**Finding a target elastic constant C11 among crystals of space group Fd-3m**

We have 9 crystals of space group Fd-3m. We want one whose elastic constant C11 is 45 GPa, give or take 3 GPa. The elastic constant C11 comes from PET-MAD-S 1.6 calculations in UPET, one crystal after another. We already know the mean nearest-neighbour distance of every candidate from earlier calculations. Here they are.

```
candidate  mean nearest-neighbour distance (Å)
SnO2                                      1.91
CsW2N6                                    2.16
LiAl                                      2.74
SnS2                                      2.58
LiCd                                      2.89
SnSe2                                     2.72
In3Te4                                    2.91
HfS2                                      2.55
CsW2S6                                    2.51
```

For crystals of space group Fd-3m, a larger mean nearest-neighbour distance mostly means a lower elastic constant C11. We use this to choose the next candidate.

We calculate SnSe2 first. It gives 59 GPa. Since the result is too high, we choose a crystal with a larger mean nearest-neighbour distance. This is LiCd, at 2.89 Å. Its result is 47 GPa. This meets the target. LiCd gives 47 GPa. The search took two runs.